Goal: find the pressure that gives Mn3Al6CoCu2 (P4/mmm) a net spin moment per atom of 0.454 μB, to within 0.005 μB. Method: PBEsol in SIESTA. The available settings are 0, 5, 10 and 20 GPa. No other values can be run.

First run: 0 GPa. Result: 0.521 μB. The first run used the setting at one end of the range, and its value came out too high. Only settings on one side remain, so 10 GPa is next. It gives 0.456 μB. Result: 10 GPa, with 0.456 μB. That meets the target. Runs used: two runs.